Search over biaxial strain in the (100) plane for the target density of CaBr2 (Pnnm)

Runs with PBEsol in GPAW 26.7.0 determine at which biaxial strain in the (100) plane the density of CaBr2 (Pnnm) equals 3.394 g/cm³, within 0.007 g/cm³. The search is limited to the settings -2.4, -1.2, 0, +1.2 and +2.4 %.

The search begins at -2.4 %, with a result of 3.536 g/cm³. The current result is too high, and stretching a crystal usually lowers its density. The next run therefore uses 0 % and yields 3.460 g/cm³.

A straight line through the two latest results meets the target near +2.1 %, so the next run uses +2.4 % and returns 3.397 g/cm³. With the result inside the tolerance around the target of 3.394 g/cm³, the search finishes after three runs.

The table below lists all runs described above in the order in which they were made.

```
strain (%),density (g/cm³)
-2.4,3.536
0,3.460
2.4,3.397
```